Identification of a crystal with a specified longitudinal speed of sound among crystals that contain aluminium

One of 17 crystals that contain aluminium with a longitudinal speed of sound of 5.9 km/s, within a tolerance of 0.2 km/s, is sought. The candidates are calculated in turn with PET-OMat-S, using UPET 0.3.1. The candidates are listed below together with their mean atomic mass, which is already known.

```
candidate       structure  mean atomic mass (u)
Sc5AlN6              P31m                 27.98
YAl8Ni4            I4/mmm                 41.50
ZnAl2O4            spinel                 26.19
Al2Ga2As3P           Fmm2                 56.14
Al2GaIn5Sb2P6        Fmm2                 70.45
AlCoNiPt             Pmm2                 84.92
GaAl3N4             P-43m                 25.84
AlGa2SbAs2           Imm2                 73.01
Al2NiAg             P-6m2                 55.13
AlCu2Ag              P2/m                 65.49
Al3Ga3Bi2SbAs3         Cm                 87.88
AlGa2In2P5           Imm2                 55.09
Al2CO               P-4m2                 20.49
Al2CuAg               R3m                 56.34
Al3Ga3Sb2N4            Cm                 49.14
AlMo3               Pm-3n                 78.71
Al2Ga4As5N             Pm                 60.12
```

Among crystals that contain aluminium, earlier results indicate that the longitudinal speed of sound is mostly lower where the mean atomic mass is higher. The candidates are selected with this in mind. The first candidate is ZnAl2O4, for which a longitudinal speed of sound of 8.6 km/s is obtained. A crystal with a higher mean atomic mass is needed because the last value is too high. The choice falls on Al2CuAg (mean atomic mass 56.34 u), which gives 5.2 km/s. If the last two results are joined by a straight line, the target corresponds to a mean atomic mass of about 50.13 u. Among the remaining crystals, Al3Ga3Sb2N4, at 49.14 u, lies nearest. It yields 5.9 km/s. The target of 5.9 km/s is met within the tolerance, and the search among the crystals ends here.